Among 15 crystals of four elements, a crystal is sought whose minimum direct gap is 0.512 eV, to within 0.080 eV. For this purpose the minimum direct gap is calculated candidate by candidate with SCAN+rVV10 using VASP. Values of the formation energy are available from earlier calculations for all candidates and are summarised in the following table.

| candidate | formation energy (eV/atom) |
|---|---|
| Ga4InSb4P (I-4) | −0.16 |
| CdAg2SiTe4 (I-42m) | −0.14 |
| AlGaPN (Pmc2_1) | −0.72 |
| CuAg2PS4 (I-4) | −0.32 |
| Al2GaInP4 (P3m1) | −0.53 |
| Na2CuPS4 (I-4) | −0.85 |
| GaBiSeO6 (P312) | −1.30 |
| Al3CuAs2Te2 (P-4m2) | −0.46 |
| Ga4SbAs2P (P-42m) | −0.28 |
| Al3CuAs2S2 (P-4m2) | −0.76 |
| AlGaIn4N6 (P3m1) | −0.40 |
| ScTaSn2O6 (Fm-3m) | −2.47 |
| YInSeS (R3m) | −1.56 |
| TaPb2BiO6 (Pmm2) | −1.82 |
| Zn2SiSnP4 (I-4) | −0.29 |

The choice is guided by a trend seen in earlier results for crystals of four elements: among them, a higher formation energy mostly goes with a smaller minimum direct gap.

A value of 1.761 eV results for TaPb2BiO6, the first candidate.

A crystal with a higher formation energy is needed because the last value is too high. The choice falls on AlGaPN (formation energy −0.72 eV/atom), which gives 0.639 eV.

A linear estimate from the last two results puts the target at a formation energy of about −0.60 eV/atom. The closest remaining candidate is Al2GaInP4 (−0.53 eV/atom), for which 1.520 eV is obtained.

Against the expectation from the rule of thumb, the value for Al2GaInP4 lies further from the target. It follows that the formation energy is not all that matters, and further candidates are examined. Since the value exceeds the target, a candidate with a higher formation energy is chosen, namely CdAg2SiTe4 (−0.14 eV/atom). The calculation yields 0.486 eV.

The target of 0.512 eV is met within the tolerance, and the search among the crystals ends here.